We want to find the share of S replaced by Te at which Ga8Se5S3 (single layer) attains a band gap of 1.67 eV, to within 0.03 eV. This is done with a series of calculations using PBEsol+D3(BJ) in SIESTA 5.4.2. Before these calculations, the crystal structures had been relaxed with a different method, namely r2SCAN. A run is possible at each of 0, 33.3, 66.7 and 100 %, and these are the only settings we can use.

Starting at 66.7 %, we obtain 1.86 eV. So far the value is above the target. To learn which way to go, we make a second run at 100 %, and it returns 1.66 eV. The target is met at 100 %, where the result is 1.66 eV. This took two runs. An interpolation between the runs places the setting for exactly 1.67 eV at about 98.3 %.